We calculate the band gap of 11 crystals that contain arsenic one after another, with SCAN in GPAW, until one lands within 0.07 eV of 1.80 eV. Structure relaxation precedes these calculations and uses r2SCAN. Already known for each candidate is the mean atomic mass, listed here:

<table>
<tr><th>candidate</th><th>structure</th><th>mean atomic mass (u)</th></tr>
<tr><td>Al3AsP2</td><td>I-4m2</td><td>36.3</td></tr>
<tr><td>Cu3AsS4</td><td>P-43m</td><td>49.2</td></tr>
<tr><td>Al6AsP5</td><td>C222</td><td>32.6</td></tr>
<tr><td>Ga4In2SbAs5</td><td>P3m1</td><td>83.7</td></tr>
<tr><td>GaBSbAs</td><td>R3m</td><td>69.3</td></tr>
<tr><td>ScAg2AsS4</td><td>P2/m</td><td>58.0</td></tr>
<tr><td>Al6SbAs3P2</td><td>Cm</td><td>47.5</td></tr>
<tr><td>In6SbAs3P2</td><td>Cm</td><td>91.4</td></tr>
<tr><td>NaAgAs</td><td>P6_3/mmc</td><td>68.6</td></tr>
<tr><td>NbAs</td><td>I4_1md</td><td>83.9</td></tr>
<tr><td>Ga2InAs2P</td><td>Imm2</td><td>72.5</td></tr>
</table>

Earlier results for crystals that contain arsenic show a trend: as the mean atomic mass grows, the band gap mostly falls. This trend steers the choice of the next candidate.

For Al6SbAs3P2, the first candidate, the calculation gives 1.10 eV.

The result falls short of the target. We move to a lower mean atomic mass and pick Al6AsP5 (32.6 u), which gives 1.79 eV.

This is the crystal sought. The search takes two runs in all.